Sought: the biaxial strain in the (001) plane that gives ReWO6 (P4/mmm) a density of 7.276 g/cm³, within 0.020 g/cm³. All runs were made with PBEsol in VASP. No settings other than -3.6, -2.4, -1.2 and 0 % were considered in the calculations.

At -2.4 %, the first run yields 7.449 g/cm³.

The next run used 0 %, which gave 7.123 g/cm³. This setting was chosen on the side indicated by physics, since stretching a crystal usually lowers its density and the preceding value was too high.

A straight line through the last two runs reaches the target at about -1.1 %. The nearest available setting is -1.2 %, which gives 7.284 g/cm³.

The target 7.276 g/cm³ is thereby reached within the tolerance, and no further runs were made.

The runs are summarized in the following table in the order in which they were made.

```
strain (%)  density (g/cm³)
-2.4                  7.449
0                     7.123
-1.2                  7.284
```